The search concerned Pt2SiGe (Pmn2_1): at which strain along [010] under uniaxial stress would its density be 13.07 g/cm³, within 0.01 g/cm³? It was carried out with PBEsol in VASP 6.6.1. Only the settings -1.5, -0.75, 0, +0.75 and +1.5 % were open to calculation.

A first run was made at -0.75 %. It gave 13.15 g/cm³. The value obtained so far was too high. Since stretching a crystal usually lowers its density, the next run used +0.75 %, which gave 13.10 g/cm³. By a linear estimate through the last two points, the target lay at about +1.65 %. At +1.5 %, the nearest setting that could be used, the result was 13.07 g/cm³. Since the value was within the tolerance, the search concluded, having required three runs in all.